A wanted lattice parameter a for Hg4Sb (R-3m): finding the right pressure

The task is to find the pressure at which Hg4Sb (R-3m) has a lattice parameter a of 3.371 Å, within 0.010 Å. For this, calculations are made with PBEsol in VASP 6.6.1. Runs are restricted to a fixed set of settings, namely 0, 1.5, 3 and 4.5 GPa.

A value of 3.397 Å is found in the first run, which is made at 0 GPa. The result obtained so far is too high. This can be corrected by using the fact that pressure usually shortens the lattice parameters. On that basis 1.5 GPa is chosen, giving 3.340 Å. For the target of 3.371 Å, the two neighbouring settings 0 GPa and 1.5 GPa bracket the value, but each misses it by more than the tolerance. The closest result is therefore taken: 3.397 Å, obtained with 0 GPa. A linear estimate places the target at about 0.7 GPa.